Which of 12 crystals of three elements has a volume per atom of 16.687 Å³, within 0.600 Å³? We calculate the volume per atom for one candidate at a time, using r2SCAN in VASP.

The mean atomic mass of every candidate is known beforehand and is shown below.

\begin{tabular}{lrr}
\hline
candidate & structure & mean atomic mass (u) \\
\hline
SiGeO4 & Imm2 & 27.5 \\
Si5SnC2 & P-42m & 35.4 \\
HgPbSe & P4/nmm & 162.3 \\
Ag2Pd3Sn & C2/m & 109.0 \\
Mg6HgO7 & I4/mmm & 32.7 \\
AlAgTe2 & P-42\_1m & 97.5 \\
Hf2Ta3C5 & I4/mmm & 96.0 \\
LaTaO4 & P2/c & 64.0 \\
TaRu3Si2 & P4/mmm & 90.1 \\
Si2SnC2 & Cm & 39.8 \\
CoAg2Sn & Heusler & 98.3 \\
AgSn2Pb2 & Ccc2 & 151.9 \\
\hline
\end{tabular}

For crystals of three elements, earlier results suggest a pattern. Where the mean atomic mass is higher, the volume per atom is mostly larger as well. We let this guide the search.

Our first calculation is for Hf2Ta3C5. The volume per atom is 11.617 Å³. Too low. To bring the value up, we move to a higher mean atomic mass. The next candidate is AgSn2Pb2 with 151.9 u, and it gives 27.573 Å³. A straight line through the last two results puts the target at a mean atomic mass of about 113.8 u. Of the crystals left, Ag2Pd3Sn comes nearest, with 109.0 u. It gives 16.506 Å³. That is close enough to 16.687 Å³, and the search ends with this crystal.